Biaxial strain in its plane and the film height of W2SeS3 (single layer)

The biaxial strain in its plane is sought at which the film height of W2SeS3 (single layer) comes to 3.258 Å, to within 0.005 Å. Runs use PBE with VASP 6.6.1. The answer is limited to the computed settings, which are -2, -1, 0, +1 and +2 %.

Starting at 0 %, the run gives 3.303 Å.

Too high so far. A second run at −1 % fixes the direction and gives 3.326 Å.

The last two results, joined by a straight line, point to about +2.0 %. At +2 %, the nearest setting, the result is 3.258 Å.

With this run the target of 3.258 Å is reached within the tolerance, after three runs in all.